# Finding the biaxial strain in the (0001) plane that gives GaAlN2 (P3m1) its wanted electronic permittivity

At which biaxial strain in the (0001) plane does the electronic permittivity of GaAlN2 (P3m1) reach 5.147, within 0.004? Calculations with PBEsol in VASP answer this. Only the settings -1, -0.5, 0, +0.5 and +1 % are available for a run, and the search stays within them.

The first run, at 0 %, gives 5.127. The value is too low, but one run cannot tell us the direction. So we try −0.5 % and obtain 5.107. A straight line through the last two runs reaches the target at about +0.50 %. The nearest available setting is +0.5 %, and it gives 5.149. That is close enough to the target of 5.147, and the search ends here.

The following table collects all the runs from this section in the order of calculation.

```
strain (%)  electronic relative permittivity
0                                      5.127
−0.5                                   5.107
0.5                                    5.149
```